The task is to find, among 10 crystals that contain nitrogen, a crystal whose effective hole mass is 0.293 mₑ, allowing a deviation of 0.030 mₑ. We calculate the candidates one after another with r2SCAN in VASP. The crystal structures used here had previously been relaxed with PBE.

Earlier calculations have already given the minimum direct gap of every candidate. These values are collected in the following table.

```
candidate  structure  minimum direct gap (eV)
YAlBN3          P3m1                     2.11
Sc4AlN5         C2/m                     1.73
AlGa5N6         P31m                     2.52
B4P3N           Pmm2                     0.91
Al2GaP2N       I-4m2                     0.74
YAl4BN6         P3m1                     3.10
YAl2InN4        P3m1                     1.82
Sc5AlN6         P31m                     1.11
AlN         wurtzite                     4.69
Si3N4         P6_3/m                     5.11
```

Among crystals that contain nitrogen, a larger minimum direct gap has mostly gone together with a larger effective hole mass in earlier results. This helps us decide which candidate to try next.

The first candidate is AlGa5N6, with a calculated effective hole mass of 0.478 mₑ. We are above the target, so we look for a smaller minimum direct gap. The choice falls on Sc4AlN5, with 1.73 eV, which gives 0.403 mₑ. This is too high, so we next choose a crystal with a smaller minimum direct gap: B4P3N, whose minimum direct gap is 0.91 eV. It gives 0.286 mₑ. Since the value lies within the tolerance, this is the crystal we set out to find. In total the search required three runs.